Calculations with LDA in CP2K 2026.2 are used to find out at which pressure the lattice parameter a of Mg2Zn3O5 (I-4m2) equals 3.2040 Å, within 0.0030 Å. Only the following settings are available for runs: 0, 3, 6 and 12 GPa.

The first run, at 0 GPa, gives 3.2299 Å. At this stage the value is too high. Physics helps with the next step: pressure usually shortens the lattice parameters. We therefore choose 3 GPa, which gives 3.2127 Å. We moved in the right direction, but not far enough. The next run, at 6 GPa, gives 3.1983 Å. The available settings 3 GPa and 6 GPa are neighbours, and the target of 3.2040 Å lies between their results, yet neither result is within the tolerance. The closest of the two is 6 GPa, with 3.1983 Å. A straight line between the two results reaches the target at about 4.8 GPa.